**Mn2NiO3 (P-3m1): the strain along [0001] under uniaxial stress required for a given maximum atomic spin moment**

The question was at which strain along [0001] under uniaxial stress the maximum atomic spin moment of Mn2NiO3 (P-3m1) reaches 4.102 μB, within 0.004 μB. It was answered by calculations with PBE in FLEUR MaX-R8.1. Structural relaxation had been carried out beforehand with PBEsol. The settings at which runs are possible are limited to -2.4, -1.6, -0.8 and 0 %.

The first run, at -1.6 %, gave 4.016 μB. Too low a value was obtained, and one run does not show which way to go. A second run at -2.4 % gave 4.014 μB.

Since the value moved away from the target, a run on the other side at -0.8 % followed and gave 4.017 μB. The direction was right but the step too short, so the search went on to 0 %, which gave 4.101 μB. With this result the target of 4.102 μB is reached within the tolerance, and the search was ended after four runs.